This search targets an energy above the undeformed crystal of 16 meV/atom, within 1 meV/atom, for KMgF3 (cubic perovskite). The variable is the isotropic strain, and PBEsol calculations in the unnamed code supply each value. Runs are available at -3, -2.4, -1.8, -1.2 and -0.6 % and at no other settings.

A first run at -0.6 % returns 1 meV/atom. The current result is too low, and the energy rises as the crystal is deformed further. The next run therefore uses -1.2 % and yields 4 meV/atom.

The last step goes the right way but not far enough, so the next run moves further, to -1.8 %, and gives 9 meV/atom. The direction is right, but the step falls short. At -2.4 %, further along, we obtain 16 meV/atom. With this result inside the tolerance, the search concludes.